We seek, among 15 crystals of three elements, a crystal with a bulk modulus of 176.65 GPa. A deviation of 8.00 GPa is accepted. Each candidate is calculated separately with PET-OMat-S, using UPET.

We begin with known results. Earlier calculations provide the mean nearest-neighbour distance of each candidate, as listed below.

| candidate | mean nearest-neighbour distance (Å) |
|---|---|
| HfSi5N8 (R-3m) | 1.8527 |
| CaPd4O8 (R-3m) | 2.0822 |
| Al5Cu4Ag (Cm) | 2.4933 |
| In3NiAg (P3m1) | 2.7360 |
| NbAl10Mo (P312) | 2.7702 |
| PtIrSi2 (Pmm2) | 2.4236 |
| VWO5 (Pmm2) | 1.8543 |
| B5P4N (Cm) | 1.8206 |
| TaNb3C4 (Cmmm) | 2.2399 |
| Nb3VP4 (Pmm2) | 2.4879 |
| Li2InAg (F-43m) | 2.8550 |
| MnAl2W (P4/mmm) | 2.7367 |
| InTlTe2 (I4/mcm) | 3.0594 |
| VMnC (I-4m2) | 1.9302 |
| Ti3Ni4Si (Pm) | 2.4361 |

Earlier results suggest a rule that holds for crystals of three elements. Where the mean nearest-neighbour distance is larger, the bulk modulus is mostly lower. We follow this rule in choosing candidates.

The first candidate is In3NiAg. Its bulk modulus comes out as 68.20 GPa.

The value is too low. A smaller mean nearest-neighbour distance is called for, so TaNb3C4 comes next (2.2399 Å). The result is 292.68 GPa.

Drawing a straight line through the last two points, we expect the target at a mean nearest-neighbour distance of roughly 2.4963 Å. We take Al5Cu4Ag (2.4933 Å), the nearest remaining. The result is 102.04 GPa.

A straight line through the last two results puts the target at a mean nearest-neighbour distance of about 2.3941 Å. Of the remaining candidates, PtIrSi2 comes nearest, at 2.4236 Å. It gives 190.74 GPa.

Too high. We move to a larger mean nearest-neighbour distance and select Nb3VP4, with 2.4879 Å. There the value is 172.41 GPa.

This crystal meets the requirement, and the search ends.